Which biaxial strain in the (010) plane gives La2AlGa3Ni2 (Amm2) the strain normal to the plane we want?

For La2AlGa3Ni2 (Amm2), which biaxial strain in the (010) plane gives a strain normal to the plane of -0.933 %, within 0.200 %? I find out by running MACE-MPA-0 calculations in MACE. You can choose among -3, -1.5, +1.5 and +3 %, since these are the settings at which runs can be done.

Starting at -3 %, I obtain 2.001 %. The value so far is too high. Since a crystal that is stretched in a plane usually gets thinner across it, I know which side to search on, and I try +1.5 % next. It gives -1.033 %. That is close enough to -0.933 %, and the search ends. Exactly -0.933 % would lie at about +1.35 %, interpolating between the runs.